Aim: to find which of 10 crystals of space group P3m1 that contain nitrogen has a maximum zone-centre phonon frequency without LO shift of 632.1 cm⁻¹, within 20.0 cm⁻¹. The maximum zone-centre phonon frequency without LO shift is calculated with PET-MAD-S 1.6 in UPET, one candidate at a time.

The mean atomic mass of each candidate is already known and is listed below.

```
candidate,mean atomic mass (u)
Al3InB2N6,25
YAl3In2N6,40
ScGa5N6,40
ZrCdN2,58
TiMo3CN3,49
TaV2CN2,54
AlCuNF,31
AlIn2B5N8,26
Ti3Mo3C2N4,43
HfTiCN,63
```

Among crystals of space group P3m1 that contain nitrogen, earlier calculations indicate that a higher mean atomic mass usually goes with a lower maximum zone-centre phonon frequency without LO shift, and the search is guided accordingly. First to be calculated is YAl3In2N6, with 727.6 cm⁻¹. Since the value lies above the target, Ti3Mo3C2N4 is chosen for its higher mean atomic mass of 43 u. Its result is 625.3 cm⁻¹. The result matches the target of 632.1 cm⁻¹, so this crystal is the one looked for, found after two runs.